For BN (P6_3/mmc), we vary the biaxial strain in the (0001) plane until the maximum zone-centre phonon frequency without LO shift matches 1201.09 cm⁻¹ to within 9.00 cm⁻¹, calculated with GFN1-xTB in tblite. Runs can be carried out only at -1, 0, +1 and +2 %, with no intermediate settings.

At 0 %, the initial calculation yields 1254.71 cm⁻¹. This is too high, and one run does not show which direction lowers it. A second run at -1 % gives 1315.49 cm⁻¹. A linear estimate from the last two points places the target near +0.9 %. We run the closest setting, +1 %, and obtain 1196.13 cm⁻¹. No further adjustment is required, as this result meets the tolerance.